For VCo2Ge (Heusler), the question is what pressure gives a density of 9.14 g/cm³, within 0.02 g/cm³. Runs at different settings were calculated in VASP with PBEsol. No settings other than 0, 4, 8 and 12 GPa can be used in the calculations.

At 0 GPa, the first calculation gives 8.70 g/cm³.

Because pressure raises the density, and the value at this point is too low, it makes sense to move to 8 GPa. This run gave 9.00 g/cm³.

Drawing a straight line through the last two results puts the target at about 11.7 GPa. The closest available setting is 12 GPa, and there the value is 9.13 g/cm³.

With this value inside the tolerance, the search is finished.

All of these runs are collected in the following table, in the order they were carried out.

```json
[
  {"pressure (GPa)": 0, "density (g/cm³)": 8.70},
  {"pressure (GPa)": 8, "density (g/cm³)": 9.00},
  {"pressure (GPa)": 12, "density (g/cm³)": 9.13}
]
```